Finding a chosen shear modulus among crystals that contain strontium

Using VASP 6.6.1 with PBE, the shear modulus is calculated for one of 10 crystals that contain strontium after another, until one comes within 3.0 GPa of 45.5 GPa.

The formation energy of each candidate comes from earlier calculations and is collected in the following table.

```json
[
  {"candidate": "Sr2CaMgC4O12", "structure": "Pm", "formation energy (eV/atom)": -2.2150},
  {"candidate": "SrLi3GaTe4", "structure": "P-43m", "formation energy (eV/atom)": -0.7386},
  {"candidate": "Sr2MgWO6", "structure": "Fm-3m", "formation energy (eV/atom)": -2.7645},
  {"candidate": "Sr2MgBiO6", "structure": "Fm-3m", "formation energy (eV/atom)": -1.9571},
  {"candidate": "Sr2PtSO6", "structure": "I4/m", "formation energy (eV/atom)": -1.5237},
  {"candidate": "SrCdPCl", "structure": "Pmm2", "formation energy (eV/atom)": -0.9756},
  {"candidate": "BaSrHfTiO6", "structure": "F-43m", "formation energy (eV/atom)": -3.2423},
  {"candidate": "SrLi4S2Br2", "structure": "P4/mmm", "formation energy (eV/atom)": -1.5498},
  {"candidate": "BaSrLiReO6", "structure": "F-43m", "formation energy (eV/atom)": -2.3357},
  {"candidate": "SrCoAgAs2", "structure": "P4/nmm", "formation energy (eV/atom)": -0.5627}
]
```

The choice here is guided by earlier results for crystals that contain strontium, where a higher formation energy has mostly come with a lower shear modulus.

1. The first crystal calculated is Sr2CaMgC4O12. Its shear modulus is 26.7 GPa.
2. Too low. Moving to a lower formation energy, the next choice is Sr2MgWO6 (-2.7645 eV/atom), which yields 82.1 GPa.
3. A linear estimate from the last two results points to a formation energy of about -2.4015 eV/atom. BaSrLiReO6, at -2.3357 eV/atom, is the nearest of those left, and its result is 45.6 GPa.

So this is the crystal in question, and the search stops after three runs.